# Finding the biaxial strain in its plane at which TaS2 (single layer) reaches a chosen density of states near the Fermi level

The question is at which biaxial strain in its plane the density of states near the Fermi level of TaS2 (single layer) reaches 0.58 states/eV per atom, to within 0.01 states/eV per atom. We answer it by calculation with PBEsol in SIESTA. It is worth stating the constraint explicitly: the only settings available for runs are 0, +0.75, +1.5 and +3 %.

We begin at 0 % and obtain 0.49 states/eV per atom.

The first run used a setting at one end of the available range, and its value came out too low. Only settings on one side remain, so the next run uses +0.75 %. It gives 0.51 states/eV per atom.

The straight line through the two most recent results crosses the target close to +3.37 %. So we run at +3 %, the nearest setting, and get 0.58 states/eV per atom.

That lies within the tolerance of the target, so the search ends here.